The aim is to set the share of Sn replaced by Ti so that SnO2 (rutile) reaches a mean nearest-neighbour distance of 1.9455 Å, to within 0.0040 Å. Calculations with HSE12s in the unnamed code are used for this. The available settings are 0, 25, 50, 75 and 100 %. No others can be run.

A first calculation at 50 % gives 1.9556 Å. The value is above the target. To find out which way to move, we add a run at 75 %. This gives 1.9455 Å. This meets the target of 1.9455 Å. We stop here.